Identification of a crystal with a specified density among crystals of space group P4/mmm that contain tungsten

The density of 11 crystals of space group P4/mmm that contain tungsten is computed candidate by candidate at the SevenNet-l3i5 level in SevenNet until a value of 10.133 g/cm³ within 0.300 g/cm³ is obtained. The mean atomic mass of each candidate, known beforehand, is listed below.

\begin{tabular}{lr}
\hline
candidate & mean atomic mass (u) \\
\hline
WSiGe & 94.85 \\
Al6WMo & 55.21 \\
HfFe2W & 118.50 \\
V3W & 84.17 \\
Al5CuW2 & 70.77 \\
TiWN2 & 64.93 \\
WMoO6 & 46.97 \\
CuW & 123.69 \\
CrW3O12 & 49.72 \\
CoWSi4 & 59.19 \\
ZrWN2 & 75.77 \\
\hline
\end{tabular}

Earlier results for crystals of space group P4/mmm that contain tungsten show that a higher mean atomic mass mostly goes with a higher density, and this trend is used to guide the choice of candidates. The first candidate, WMoO6, yields a density of 5.444 g/cm³. A higher mean atomic mass is sought next because the value is too low, and V3W, with a mean atomic mass of 84.17 u, gives 9.941 g/cm³. This crystal is therefore the one sought, and the search was ended after two runs.